Which of the crystals of space group R3m has the wanted volume per atom

We search 12 crystals of space group R3m for one with a volume per atom of 11.6 Å³, within 0.6 Å³. Each candidate is calculated separately with SevenNet-0 in SevenNet 0.13.0.

For all candidates, the mean atomic mass is known in advance:

| candidate | mean atomic mass (u) |
|---|---|
| GaB4N5 | 18.30 |
| BaZrO2F2 | 49.76 |
| AlGa4SbAs4 | 72.73 |
| Mg4Zn4Se3S5 | 47.25 |
| Mg2Cu3O5 | 31.92 |
| MgZnCd2S4 | 55.34 |
| YAgSeO | 72.94 |
| In2AsP | 83.88 |
| Zn2TeSe | 84.33 |
| Ga2AsP | 61.34 |
| Cs3RbLi2In2Cl12 | 57.66 |
| Al2AsP | 39.96 |

We use a trend from earlier results for crystals of space group R3m: where the mean atomic mass is higher, the volume per atom is mostly larger.

For BaZrO2F2, the first candidate, the volume per atom is 15.2 Å³. The value is above the target. We move to a lower mean atomic mass and try Al2AsP (39.96 u), which gives 22.1 Å³. Against the rule of thumb, Al2AsP moves away from the target. The mean atomic mass is not all that matters. Since the result is too high, the next candidate has a lower mean atomic mass: GaB4N5, at 18.30 u, giving 6.9 Å³. From the last two results, a straight line gives about 25.00 u for the mean atomic mass. We take Mg2Cu3O5 (31.92 u) and get 11.9 Å³. This crystal fits, and the search is done after four runs.